**Screening germanium vacancies for a target defect formation energy**

One candidate at a time, PBEsol calculations in VASP give the defect formation energy of 10 germanium vacancies, until one reaches 11.250 eV within 0.400 eV.

The outward shift of the neighbours of each candidate is known from earlier calculations:

```
candidate  crystal structure                                                               defect  mean outward shift of neighbours (Å)
Ti4AlGeC2              P-6m2                                         Ge vacancy, cell of 31 atoms                                  0.00
Ge2SnN4                 Imma                           Ge vacancy (6-fold site), cell of 27 atoms                                  0.46
Si2GeN4                   Pm                           Ge vacancy (site 1 of 2), cell of 27 atoms                                  0.00
Si3Ge4                   R3m                           Ge vacancy (site 6 of 8), cell of 41 atoms                                 -0.45
SiGeO4                  Cmmm  Ge vacancy, +2% biaxial strain in the (001) plane, cell of 23 atoms                                  0.09
SiGe3O8                 C2/m                           Ge vacancy (site 2 of 2), cell of 35 atoms                                  0.10
SiGeSnN4                  Pm                           Ge vacancy (site 1 of 2), cell of 27 atoms                                  0.16
Si4GeC3                 Amm2                                         Ge vacancy, cell of 31 atoms                                 -0.29
Pt4Si3Ge              Pmn2_1                                         Ge vacancy, cell of 31 atoms                                 -0.07
Si5Ge                  I-4m2                                         Ge vacancy, cell of 29 atoms                                 -0.42
```

Earlier results for germanium vacancies show that those with a larger outward shift of the neighbours mostly have a higher defect formation energy, which guides the choice. The first candidate is the Ge vacancy in SiGeO4, with a defect formation energy of 10.792 eV. The value is below the target. A candidate with a larger outward shift of the neighbours, the Ge vacancy in SiGe3O8 at 0.10 Å, gives 11.383 eV. This crystal satisfies the target within tolerance and is the one sought.